Finding the biaxial strain in the (0001) plane that gives HgCdTe2 (P3m1) a chosen mean nearest-neighbour distance

The question here is at which biaxial strain in the (0001) plane the mean nearest-neighbour distance of HgCdTe2 (P3m1) reaches 2.7854 Å, within 0.0020 Å. I answered it with LDA calculations in CP2K 2026.2. We were limited to runs at -2, -1, 0, +1 and +2 %.

At 0 %, the first run gives 2.7977 Å. So far the result is too high. Since stretching a crystal usually moves its atoms apart, the next setting should be −2 %. The run with −2 % gives 2.7748 Å.

Following a straight line through the last two points, the target lies near −1.1 %. The next run is therefore at −1 %. It gives 2.7856 Å. This value is close enough to 2.7854 Å. No further runs are needed.